Finding the strain along [100] under uniaxial stress at which TaVN2 (Pmm2) reaches the wanted volume per atom

Using PBE in the unnamed plane-wave code, I looked for the strain along [100] under uniaxial stress that brings the volume per atom of TaVN2 (Pmm2) to 9.79 Å³, to within 0.01 Å³. I should say that runs are possible at -3, -2, -1 and 0 % and at nothing in between.

The first run, at 0 %, gave 9.85 Å³. Up to now the value is too high. It is known that stretching a crystal usually gives it more volume. Following that, the search moves on to −2 %, where the result is 9.72 Å³.

Going by a straight line through the last two points, the target should be reached near −0.9 %. The nearest available setting, −1 %, gave 9.79 Å³. That meets the target within the tolerance, so there was no need to go further. In all, the search used three runs.